## A search of crystals that contain sulfur for a specified bulk modulus

We screen 8 crystals that contain sulfur for a bulk modulus of 50.9 GPa, allowing 2.0 GPa, with sequential revPBE+D3(BJ) calculations in SIESTA.

Earlier calculations provide the mean nearest-neighbour distance of each candidate, listed in the following table.

```
candidate  structure  mean nearest-neighbour distance (Å)
CdS         wurtzite                                2.533
Cd3Se2S        I-4m2                                2.602
Ga2SeS         P-3m1                                2.425
Zn3Se2S        I-4m2                                2.410
ZnAl2S4       spinel                                2.346
Al2CdS4       spinel                                2.427
In2SeS         P-3m1                                2.616
Mg3Se2S        I-4m2                                2.512
```

The choice of candidates follows a trend seen in earlier results for crystals that contain sulfur. In these, a larger mean nearest-neighbour distance usually comes with a lower bulk modulus.

1. We start with Zn3Se2S and obtain a bulk modulus of 65.9 GPa.
2. A larger mean nearest-neighbour distance should lower the result, so we calculate Mg3Se2S, with 2.512 Å, and find 51.9 GPa.

This makes it the crystal sought, and the search stops here.